The question addressed is which pressure brings the change in volume per atom of SnGeSiC (P3m1) to -12.1 %, within 0.5 %. Answers are obtained from PBE calculations carried out in CP2K. Within this study, a crystal can be evaluated at 4, 8, 12 and 16 GPa only.

A first calculation is made at 16 GPa and returns -14.1 %.

The initial calculation was made at an extreme setting and produced a value below the target. This leaves only settings on one side, and the search proceeds to 8 GPa, for which the result is -8.3 %.

According to a linear estimate based on the last two runs, the target should be met at about 13.2 GPa. At 12 GPa, the nearest setting that can be used, the result is -12.3 %.

This is within the tolerance around the target, and no further runs are needed. The search required three runs in total.